We want the density of Si2GeSn (P-6m2) at 4.22 g/cm³, within 0.01 g/cm³, and need the biaxial strain in the (0001) plane that gets us there. Method: PBEsol, program: the unnamed code. The available settings are limited to -1.2, 0, +1.2 and +2.4 %, and the answer must be sought among these.

Run 1 at 0 % gives 4.30 g/cm³. +2.4 % is the next setting to try, since the current value is too high and stretching a crystal usually lowers its density. It comes out at 4.14 g/cm³. Drawing a straight line through the last two points puts the target near +1.2 %. So next is +1.2 %: 4.22 g/cm³. That matches 4.22 g/cm³ within the tolerance. Search finished.